Among 9 crystals of the CsCl type, which one has a maximum zone-centre phonon frequency without LO shift of 182.5 cm⁻¹ to within 6.0 cm⁻¹? I find out by calculating candidates one by one with PET-MAD-S 1.6, in UPET.

The following table collects the volumes per atom of the candidates, taken from earlier calculations.

| candidate | volume per atom (Å³) |
|---|---|
| ZnAg | 15.57 |
| CsCl | 35.45 |
| ZnAu | 15.60 |
| AlRh | 13.24 |
| YAg | 23.97 |
| ZnCu | 12.42 |
| GaCo | 11.43 |
| WMo | 15.91 |
| LuHg | 23.70 |

In earlier results for crystals of the CsCl type, crystals with a larger volume per atom mostly had a lower maximum zone-centre phonon frequency without LO shift. I rely on this when picking the next candidate. A first calculation, for GaCo, gives a maximum zone-centre phonon frequency without LO shift of 244.1 cm⁻¹. The value exceeds the target. Next comes WMo, with a larger volume per atom of 15.91 Å³, and it gives 178.5 cm⁻¹. The search is complete after two runs, since this is the crystal sought.